Target: a formation energy of −2.01 eV/atom ± 0.07 eV/atom, among 12 crystals of space group P4mm. Each formation energy is calculated individually with rev-vdW-DF2 in VASP 6.6.1.

The mean atomic mass is available for each candidate beforehand:

| candidate | mean atomic mass (u) |
|---|---|
| Cr2SeS | 54 |
| CdCu2PbS4 | 72 |
| FeSbO3 | 45 |
| MgHfO3 | 50 |
| Cu2GeSnO4 | 48 |
| Mg2CdGeO4 | 37 |
| NiSbO3 | 46 |
| CdCuGe2O4 | 48 |
| MgSnO2 | 44 |
| Cr2SnPbO6 | 53 |
| CaZnSn2S4 | 59 |
| Al2TlSbC | 78 |

Previous results for crystals of space group P4mm show mean atomic mass and formation energy rising together in most cases, with a higher mean atomic mass usually paired with a higher formation energy. This guides the selection.

Starting with CaZnSn2S4, we obtain a formation energy of −0.84 eV/atom. That is too high, so a crystal with a lower mean atomic mass comes next: MgSnO2, with a mean atomic mass of 44 u. It gives −1.97 eV/atom. The search therefore ends here, with this crystal as the one sought.